Which of 13 crystals that contain zirconium has a formation energy of -0.818 eV/atom, within 0.090 eV/atom? The formation energy is calculated with rVV10 in the unnamed code, one candidate at a time.

For all candidates, the mean atomic mass is known in advance:

```
candidate	mean atomic mass (u)
ZrWTe2Se2 (P3m1)	114.70
ScZr2NbF6 (Amm2)	43.43
Zr2TaS6 (C2/m)	61.75
Zr4Te7Se (P3m1)	111.42
Zr4Ti4CuAg3 (I4mm)	78.63
Zr2MoSnS8 (P2/m)	54.47
ZrSeS (P2/m)	67.42
ZrTe2 (Pa-3)	115.47
ZrTiSe2S2 (P2_1/m)	60.19
Zr2AlRh4As (R-3m)	87.00
ZrSn3Te8 (P-3m1)	122.35
Sr2ZrHfO6 (Amm2)	54.09
Zr2AlRh4Pb (R-3m)	103.53
```

For crystals that contain zirconium, earlier results show that mean atomic mass and formation energy mostly rise together: a higher mean atomic mass usually means a higher formation energy. The choice follows from this.

The first candidate is Zr2MoSnS8, with a formation energy of -1.107 eV/atom. Too low. A higher mean atomic mass should help, so the next candidate is Zr2TaS6, with a mean atomic mass of 61.75 u. It gives -1.492 eV/atom. The rule of thumb fails for Zr2TaS6, whose result moved away from the target. So the mean atomic mass is not the whole story. We continue the search. To bring the value up, we pick a crystal whose mean atomic mass is higher: Zr2AlRh4As, at 87.00 u. The result is -0.739 eV/atom. Its value matches the target of -0.818 eV/atom within the tolerance, and the search stops after three runs.